We look for the pressure at which K3MoF6 (Fm-3m) has a band gap of 1.709 eV. A deviation of up to 0.020 eV is accepted. The calculations use PBE in GPAW 26.7.0. The geometries come from an earlier relaxation with PBEsol, a separate method. The available settings are limited to 0, 5, 10 and 15 GPa.

We begin with a run at 5 GPa. This gives 1.655 eV.

The result is below the target. A single run gives no direction. So a second run follows at 0 GPa, and it gives 1.470 eV.

That step led away from the target. The next setting, 15 GPa, lies on the other side. It yields 1.837 eV.

A straight line through the two latest runs suggests about 9.8 GPa. The run is made at 10 GPa, the closest available setting. It gives 1.761 eV.

Settings 5 GPa and 10 GPa sit next to each other in the range. Their results bracket the target of 1.709 eV. Yet both are outside the tolerance. We report 10 GPa as the closest, with 1.761 eV. A linear estimate between them gives about 7.5 GPa.

The table below lists all runs described above, in the order in which they were made.

| pressure (GPa) | band gap (eV) |
|---|---|
| 5 | 1.655 |
| 0 | 1.470 |
| 15 | 1.837 |
| 10 | 1.761 |